Search over strain along [010] under uniaxial stress for a target volume per atom of Zr3Hf2Se10 (C2/m)

The task is to find the strain along [010] under uniaxial stress at which the volume per atom of Zr3Hf2Se10 (C2/m) reaches 22.39 Å³, within 0.01 Å³. This is determined by calculations with PBE in CP2K 2026.2. Permitted settings for the runs: -0.75, 0, +0.75 and +1.5 %.

Run 1 at +0.75 % gives 22.46 Å³. The current result is too high. Since stretching a crystal usually gives it more volume, the next run uses 0 %, on the side this indicates. It gives 22.41 Å³.

The result moved toward the target without reaching it, so the setting is taken further to -0.75 %, giving 22.38 Å³. The deviation from the target is within the tolerance, which ends the search.

The runs described above are listed below in the order in which they were performed.

```
strain (%),volume per atom (Å³)
0.75,22.46
0,22.41
-0.75,22.38
```